Using rVV10 in the unnamed plane-wave code, we calculate the minimum direct gap of 9 crystals that contain antimony in sequence until one reaches 0.377 eV within 0.030 eV. For each candidate, the mean nearest-neighbour distance is known from earlier calculations and is listed below.

| candidate | mean nearest-neighbour distance (Å) |
|---|---|
| ScGe2SbS5 (P3m1) | 2.657 |
| ScGeSb3S7 (P3m1) | 2.682 |
| Sb2Se3 (Pnma) | 2.717 |
| BiSbS3 (C2/m) | 2.600 |
| SnBiSbTe4 (R-3m) | 3.142 |
| SnBiSbTe4 (C2/m) | 3.142 |
| B6SbN5 (R32) | 1.552 |
| BiSb3Te2Se4 (Cm) | 2.959 |
| ScBiSb2Te6 (Cm) | 3.006 |

Earlier results for crystals that contain antimony show that a larger mean nearest-neighbour distance mostly goes with a smaller minimum direct gap, which guides the choice of candidates.

1. Starting with SnBiSbTe4 (C2/m), we obtain a minimum direct gap of 0.233 eV.
2. Since the value lies below the target, we choose BiSb3Te2Se4, a crystal with a smaller mean nearest-neighbour distance (2.959 Å). It returns 0.240 eV.
3. Too low: the next candidate needs a smaller mean nearest-neighbour distance. Sb2Se3, at 2.717 Å, yields 0.758 eV.

Outcome of the search: no match. The guiding rule and the data so far call for a mean nearest-neighbour distance between 2.717 Å and 2.959 Å. No untried candidate lies in this window. Across three runs, the closest value, 0.240 eV, was obtained for BiSb3Te2Se4.